## Finding a target density among crystals with the zinc-blende structure

This search looks for a crystal with a density of 5.58 g/cm³, within 0.20 g/cm³, among 10 crystals with the zinc-blende structure. Each candidate in turn gets an HSE06 calculation in VASP.

The table below lists the known mean atomic mass for every candidate.

```
candidate  mean atomic mass (u)
BP                        20.89
InAs                      94.87
PdTe                     117.01
MgTe                      75.95
BAs                       42.87
SiGe                      50.36
PbSe                     143.09
TaSn                     149.83
TaC                       96.48
TaGe                     126.79
```

Earlier results for crystals with the zinc-blende structure show that those with a higher mean atomic mass mostly have a higher density. This guides the choice of the next candidate.

The search begins with PbSe. Its density comes out at 5.91 g/cm³.

To bring the result down toward the target, we choose a lower mean atomic mass: TaGe with 126.79 u, giving 8.57 g/cm³.

The result for TaGe increases the distance to the target, against expectation from its mean atomic mass. The search proceeds with other candidates. To bring the result down toward the target, we choose a lower mean atomic mass: InAs with 94.87 u, giving 5.55 g/cm³.

This crystal is the one the search looks for, so the search ends here.